This search looks for the pressure at which the volume per atom of CaInH2N (P-6m2) equals 19.6 Å³, with a tolerance of 0.3 Å³. The calculations are done with rev-vdW-DF2 in VASP. Calculations are available only at 0, 1, 2 and 3 GPa.

Starting at 0 GPa, the calculation returns 20.2 Å³. It is established that pressure lowers the volume per atom. With the value so far too high, the search continues at 1 GPa. The result is 18.8 Å³. The results for 0 GPa and 1 GPa, two neighbouring settings, enclose the target of 19.6 Å³, yet neither is within the tolerance. No setting is found. The best available is 0 GPa, with 20.2 Å³. Linear interpolation between the two suggests about 0.4 GPa.